Here we search among 13 crystals of four elements for an effective hole mass of 1.8 mₑ. A result within 0.1 mₑ counts as a match. We calculate the candidates one after another with PBE in SIESTA. For each candidate, the band gap is already known from earlier calculations. The table that follows lists them.

```
candidate            band gap (eV)
Sr2ZrHfO6 (I4/m)               3.7
K2Be2AsP (P-6m2)               0.9
LaMg2SbO6 (R-3)                2.8
YScAl2O6 (P3m1)                3.0
Ba2Li2Mg2O5 (P-3m1)            1.7
Cd10Te8SeS (Cm)                0.4
Al5Sb2As2P (R3m)               0.6
AlGaIn2O6 (P-6m2)              1.4
YScP2O8 (I-4m2)                4.1
LuYSc2O6 (P4/mmm)              2.5
MgZnAl4Se8 (F-43m)             1.6
Lu2TaNbO8 (C2)                 3.5
NaYC2O6 (C2)                   4.6
```

Earlier calculations on crystals of four elements show a trend that guides our choice: crystals of this kind with a larger band gap mostly have a larger effective hole mass. Our first choice is Ba2Li2Mg2O5, and the calculation gives 1.1 mₑ. Too low, so next comes LuYSc2O6 with a larger band gap of 2.5 eV, giving 0.9 mₑ. The result for LuYSc2O6 does not follow the rule of thumb and moves away from the target. So we should not rely on the band gap alone. The search continues. Since the value is too low, a crystal with a larger band gap is chosen next. This is Sr2ZrHfO6, with 3.7 eV, and it gives 2.2 mₑ. Joining the last two results with a straight line points to a band gap near 3.3 eV. We choose Lu2TaNbO8, whose band gap of 3.5 eV is closest, and get 1.8 mₑ. Because this result is within the tolerance, this crystal is the one we were looking for.